We search for the share of Ni replaced by Co that sets the bulk modulus of NiSi2 (fluorite) to 161.22 GPa within 2.00 GPa. Each run uses PET-OMat-S in UPET. Calculations are available only at 0, 25, 50, 75 and 100 %.

The first run, at 25 %, gives 146.25 GPa.

This is below the target. We probe a second setting, 75 %, to find the trend. The result is 160.65 GPa.

The target, 161.22 GPa, is thus met within the tolerance. In total the search took two runs.